## A computational search of crystals of space group P4/mmm that contain oxygen for a specified band gap

Using vdW-DF2 in SIESTA, we calculate the band gap of 10 crystals of space group P4/mmm that contain oxygen in sequence until one reaches 1.76 eV within 0.10 eV. Prior relaxation of the structures used r2SCAN. The table lists each candidate with its known mean atomic mass.

```
candidate	mean atomic mass (u)
Ba2ZrSnO6	58
La2ScAlO6	45
Sr2TaBiO6	66
Ba3ZrSn2O9	59
Ba3ZrHf2O9	67
Ba2TaBiO6	76
Ba2SnPbO6	70
TaPb2BiO6	90
Ca2TaBiO6	57
Ba2TiSnO6	54
```

Guided by earlier results for crystals of space group P4/mmm that contain oxygen, in which the band gap is mostly smaller where the mean atomic mass is higher, the search proceeds accordingly. The search begins with Ca2TaBiO6. Its calculated band gap is 0.00 eV. To raise the result, the search moves to a lower mean atomic mass with La2ScAlO6 (45 u), which gives 3.11 eV. A straight line through the last two results puts the target at a mean atomic mass of about 50 u. Of the remaining candidates, Ba2TiSnO6 comes nearest (54 u) and gives 1.82 eV. The search concludes with this crystal, which matches the target.